In this exercise we ask at which strain along [010] under uniaxial stress the effective hole mass of Si2CO6 (C2) reaches 3.00 mₑ, within 0.06 mₑ. We answer the question with LDA calculations in ABINIT 10.8.3. You are limited to the settings -2.4, 0, +1.2 and +2.4 %, and no runs can be made at values in between.

The first calculation, at +2.4 %, yields 2.65 mₑ.

Run one took an extreme setting and fell short. Settings on one side are all that is left. Trying +1.2 % gives 2.70 mₑ.

The direction was right, the distance too small. Going on to 0 %, we get 2.80 mₑ.

The linear estimate based on the last two runs is about -2.4 %. Since -2.4 % is the nearest setting we have, we run there and find 3.12 mₑ.

No available setting meets the target of 3.00 mₑ. It lies between the results for the neighbouring settings -2.4 % and 0 %, yet both miss it by more than the tolerance allows. Of these, -2.4 % comes closest with 3.12 mₑ, while linear interpolation between them places the target at roughly -1.5 %.